A crystal with the wanted band gap among films with (010) faces that contain nitrogen

Which of 14 films with (010) faces that contain nitrogen reaches a band gap of 1.245 eV, within 0.080 eV? We compute candidates one by one using PBE in VASP 6.6.1.

The table lists the mean nearest-neighbour distance of every candidate, taken from earlier calculations.

| candidate | crystal structure | film | mean nearest-neighbour distance (Å) |
|---|---|---|---|
| YSc2Ga2InN6(010) | – | 7 Å, Ga at the surface | 2.228 |
| NaNO2(010) | Imm2 | 13.7 Å | 1.564 |
| Ti2NbN3(010) | Immm | 4.3 Å | 2.109 |
| AlGa2N3(010) | Imm2 | 19.1 Å | 1.911 |
| TaW2CN2(010) | Amm2 | 17.6 Å | 2.169 |
| Sc3AlInN5(010) | Imm2 | 6.8 Å | 2.182 |
| Sc3Al2N5(010) | Immm | 8.9 Å | 2.115 |
| Zr2CN(010) | C2/m | 4.9 Å | 2.250 |
| Ga3AlN4(010) | Cm | 6.4 Å | 1.871 |
| YSc2In2N5(010) | Imm2 | 9.4 Å | 2.272 |
| Sc2GaN3(010) | Immm | 4.5 Å | 2.141 |
| GeSnN2(010) | Ima2 | 7.8 Å | 1.924 |
| Zr2HfCN2(010) | Immm | 4.6 Å | 2.217 |
| ZrHfN(010) | Cmmm | 11.5 Å | 2.227 |

The choice follows a trend from earlier results: in films with (010) faces that contain nitrogen, the mean nearest-neighbour distance and band gap mostly move in opposite directions, so a larger mean nearest-neighbour distance points to a smaller band gap. Ti2NbN3(010) goes first, with a band gap of 0.000 eV. Too low. We pick Ga3AlN4(010) with a smaller mean nearest-neighbour distance of 1.871 Å and obtain 1.944 eV. A straight line through the last two results puts the target at a mean nearest-neighbour distance of about 1.957 Å. Of the candidates left, GeSnN2(010) comes nearest (1.924 Å) and gives 1.169 eV. The result meets the target of 1.245 eV, so this crystal is the answer.